**Search among crystals that contain nitrogen for a given effective hole mass**

Goal: find one of 14 crystals that contain nitrogen with an effective hole mass of 0.36 mₑ, within 0.04 mₑ. Candidates are calculated one by one with optB88-vdW in CP2K. Structure relaxation was done with PBEsol prior to the calculations listed here.

Earlier calculations provide the minimum direct gap for all candidates, as listed here.

```
candidate   structure  minimum direct gap (eV)
YSc2InN4         R-3m                    1.592
YAlGa2N4          R3m                    1.399
Al2GaInBN5        R3m                    1.140
Al2In3BN6          Cm                    1.024
Sc5GaN6          P2/m                    0.344
YSc3InN5         Imm2                    0.734
Sc3Al2BN6          Cm                    2.518
MgMoN2       P6_3/mmc                    1.714
Sc2AlN3        I4/mmm                    0.423
ScInN2          P-4m2                    1.982
YScGa2N4          R3m                    1.092
Si3N4          P6_3/m                    4.585
Sc5InN6          P2/m                    0.549
Na6I3N          Fm-3m                    0.761
```

The search relies on a rule for crystals that contain nitrogen. From earlier results, those with a larger minimum direct gap mostly show a larger effective hole mass.

1. The first candidate is Al2GaInBN5. Its effective hole mass comes out as 0.67 mₑ.
2. This is too high. So a crystal with a smaller minimum direct gap is next: Na6I3N, with 0.761 eV. It gives 3.77 mₑ.
3. Na6I3N goes the wrong way. The minimum direct gap alone does not decide the result. We continue. As the value exceeded the target, the next candidate was Sc5GaN6, whose minimum direct gap was smaller at 0.344 eV. The result was 0.39 mₑ.

The search is complete. This is the crystal it was looking for.